### Target density for Si2Ge2SnC (P3m1) and the strain along [0001] under uniaxial stress that yields it

Target: a density of 4.741 g/cm³ for Si2Ge2SnC (P3m1), within 0.004 g/cm³. The strain along [0001] under uniaxial stress is varied. Runs use r2SCAN in GPAW. Runs are available only at -3, -2, -1 and 0 %.

First run: 0 %, giving 4.683 g/cm³. Current value: too low. It is known that stretching a crystal usually lowers its density. That points to -1 %, which gives 4.712 g/cm³. A straight line through the last two runs reaches the target at about -2.0 %. The nearest setting available is -2 %. It gives 4.742 g/cm³. This is within the tolerance. The search ends.